At which thickness of a film with (110) faces does InP (zinc blende) have a band gap of 0.951 eV, to within 0.040 eV? We address this with PBEsol calculations in VASP. The set of possible settings was limited to 4.2, 8.3, 12.5 and 16.6 Å.

The first run, at 4.2 Å, gives 1.693 eV. Since the first setting lies at one end of the range, a result that is too high leaves only one side open. The search moves to 12.5 Å. This run gives 1.083 eV. The target has not yet been reached in this direction. We go on to 16.6 Å. The result is 0.974 eV. The result is within the tolerance. No further runs are needed.